Task: find the strain along [001] under uniaxial stress that brings the volume per atom of IrO2 (rutile) to 10.592 Å³. The result may deviate by 0.008 Å³. We compute with PBEsol in VASP. The search is limited to the settings -4.5, -3, -1.5 and 0 %.

First run: at 0 %, the value is 10.608 Å³.

The value so far is too high. We know that stretching a crystal usually gives it more volume. The next setting is therefore -1.5 %. It gives 10.567 Å³.

Setting -1.5 % and setting 0 % sit next to each other. Their results enclose 10.592 Å³. Neither is within the tolerance. We report 0 %, which gives 10.608 Å³. The target would be reached at about -0.6 % by linear interpolation.